Setting the biaxial strain in the (0001) plane to hit a target strain normal to the plane for V2InC (P6_3/mmc)

The question was which biaxial strain in the (0001) plane brings the strain normal to the plane of V2InC (P6_3/mmc) to 0.898 %, give or take 0.200 %. I answered it with PBEsol runs in Quantum ESPRESSO. The calculations can only be done at -3, -1.5, +1.5 and +3 %, so those are the values to pick from.

First I tried +1.5 %. The result was −1.054 %. The value is too low. From physics, a crystal that is stretched in a plane usually gets thinner across it. So the next run uses −3 %. The result is 2.084 %. From the last two runs, a linear estimate gives roughly −1.3 %. So I ran −1.5 %, the nearest setting. That gave 1.022 %. This lies within the tolerance of the target. The search took three runs.

Below is each run I described, in the same order.

| strain (%) | normal strain (%) |
|---|---|
| 1.5 | −1.054 |
| −3 | 2.084 |
| −1.5 | 1.022 |